In this section, 12 sheets that contain indium were searched for one with an electron affinity of 2.438 eV to within 0.100 eV. The runs were made one after another with HSE06 in VASP 6.6.1. All structures used here had first been relaxed with PBE.

For each candidate, the band gap was available from previous calculations, as the table shows.

<table>
<tr><th>candidate</th><th>band gap (eV)</th></tr>
<tr><td>In4Te2SeS</td><td>2.0</td></tr>
<tr><td>InBi3Te3Se3</td><td>1.4</td></tr>
<tr><td>GaInS2</td><td>2.8</td></tr>
<tr><td>In2ICl</td><td>2.6</td></tr>
<tr><td>GaIn3Te2SeS</td><td>2.0</td></tr>
<tr><td>InBr</td><td>3.1</td></tr>
<tr><td>In2S3</td><td>1.9</td></tr>
<tr><td>Ga2In2TeS3</td><td>2.0</td></tr>
<tr><td>InGeBiSe4</td><td>1.2</td></tr>
<tr><td>LiInCl4</td><td>4.9</td></tr>
<tr><td>InCl</td><td>3.5</td></tr>
<tr><td>InI</td><td>2.8</td></tr>
</table>

The selection was guided by earlier results for sheets that contain indium, in which the electron affinity was mostly smaller where the band gap was larger.

The search began with InGeBiSe4, which gave 4.851 eV. As the value was above the target, InCl was calculated next, having a larger band gap, 3.5 eV. It gave 2.165 eV. A linear estimate from the last two results placed the target near a band gap of 3.3 eV. The closest remaining candidate was InBr, with 3.1 eV, which gave 2.384 eV. This result met the target of 2.438 eV within the tolerance, so the crystal sought had been identified after three runs.